# Choosing the biaxial strain in the (100) plane for a target density in ZrTi3O8 (Cm)

For ZrTi3O8 (Cm), we search for the biaxial strain in the (100) plane that gives a density of 4.093 g/cm³, with a tolerance of 0.006 g/cm³. The calculations use LDA in CP2K 2026.2. You can pick from 0, +0.8, +1.6 and +2.4 %, and no other settings are possible for the runs.

We start at 0 % and get 4.112 g/cm³.

It helps to remember that stretching a crystal usually lowers its density. Our value is too high, so +0.8 % is the next setting on the right side, and it gives 4.080 g/cm³. The target of 4.093 g/cm³ lies between the results for the neighbouring settings 0 % and +0.8 %, but neither result is within the tolerance. The closer of the two is +0.8 %, with 4.080 g/cm³. A straight line between the two results reaches 4.093 g/cm³ at about +0.48 %.